**Finding the biaxial strain in the (0001) plane at which Si2Ge7Sn (R3m) reaches a target density**

The question is at which biaxial strain in the (0001) plane the density of Si2Ge7Sn (R3m) reaches 4.62 g/cm³, within 0.01 g/cm³. This can be answered with calculations using PET-OMat-S in UPET 0.3.1. Only the following settings can be run: 0, +0.75, +1.5 and +2.25 %.

The first run, at 0 %, gives 4.68 g/cm³.
The value so far is too high. Since stretching a crystal usually lowers its density, the next setting to try is +1.5 %, which gives 4.56 g/cm³.
From a straight line through the two most recent results, the target should be at about +0.75 %. The run at +0.75 %, as close as possible to that, gives 4.62 g/cm³.
That counts as a match for the target, and the search is finished after three runs.